The target is a density of 5.5 g/cm³, within 0.2 g/cm³. The candidates are 13 crystals of the CdI2 type. One candidate at a time is calculated with optB88-vdW in CP2K 2026.2.

The mean atomic mass of each candidate is already known. The table lists it.

| candidate | mean atomic mass (u) |
|---|---|
| PtSe2 | 117.67 |
| HfTe2 | 144.56 |
| TiO2 | 26.62 |
| TaS2 | 81.69 |
| ZrS2 | 51.78 |
| TaSe2 | 112.96 |
| SiO2 | 20.03 |
| SiSe2 | 62.01 |
| SiS2 | 30.74 |
| TiSe2 | 68.60 |
| Zr2C | 64.82 |
| LiAu2 | 133.63 |
| RuSe2 | 86.34 |

The choice of candidate follows a rule for crystals of the CdI2 type. In earlier results, a higher mean atomic mass mostly came with a higher density.

For SiS2, the first candidate, the density is 2.8 g/cm³.

A result that is too low calls for a higher mean atomic mass. The candidate TiSe2 has 68.60 u. It yields 5.1 g/cm³.

If the last two results are joined by a straight line, the target corresponds to a mean atomic mass of roughly 75.18 u. Among those not yet calculated, TaS2 (81.69 u) is nearest, and the result is 6.9 g/cm³.

The search ends without a match. The results so far and the rule that guided the search place the wanted mean atomic mass between 68.60 u and 81.69 u. No untried candidate has a mean atomic mass in that range. The closest result was that of TiSe2, at 5.1 g/cm³.